### Dependence of the lattice parameter a of Bi2Sb2Te3Se3 (Cm) on share of Sb replaced by As

The share of Sb replaced by As at which the lattice parameter a of Bi2Sb2Te3Se3 (Cm) reaches 7.312 Å, within 0.010 Å, is determined from PET-OMat-S+D3(BJ) calculations performed with UPET. Calculations were restricted to 0, 25, 50, 75 and 100 %.

At 25 %, a value of 7.257 Å is obtained.
As this value lies below the target and the direction of change is not yet known, a second run is performed at 75 %, giving 7.119 Å.
Linear estimation based on the last two runs gives a setting of about 5 %. The run at 0 %, the closest available, results in 7.306 Å.
The tolerance is therefore satisfied, and the search was completed after three runs.